This memo records a search among 10 crystals with the zinc-blende structure for a longitudinal speed of sound of 6.2 km/s within 0.2 km/s, calculating one candidate at a time with LAK in VASP 6.6.1.

Known mean atomic mass for all candidates:

\begin{tabular}{lr}
\hline
candidate & mean atomic mass (u) \\
\hline
InAs & 94.87 \\
GaAs & 72.32 \\
BAs & 42.87 \\
GaN & 41.87 \\
AlP & 28.98 \\
SiSn & 73.40 \\
GaP & 50.35 \\
BN & 12.41 \\
HgS & 116.33 \\
SnC & 65.36 \\
\hline
\end{tabular}

Within crystals with the zinc-blende structure, earlier results link a higher mean atomic mass to a lower longitudinal speed of sound in most cases. The selection relies on this.

AlP is calculated first. Its longitudinal speed of sound is 8.5 km/s. Since the value exceeds the target, BAs is chosen next for its higher mean atomic mass of 42.87 u. Result: 8.0 km/s. By a linear estimate from the last two results, the target lies at a mean atomic mass near 92.87 u. InAs, at 94.87 u, is the closest remaining candidate and gives 4.1 km/s. A straight line through the last two results places the target at a mean atomic mass of about 66.87 u. Of the remaining candidates, SnC is nearest, at 65.36 u, and gives 6.3 km/s. The target of 6.2 km/s is met by this crystal, and the search stops here.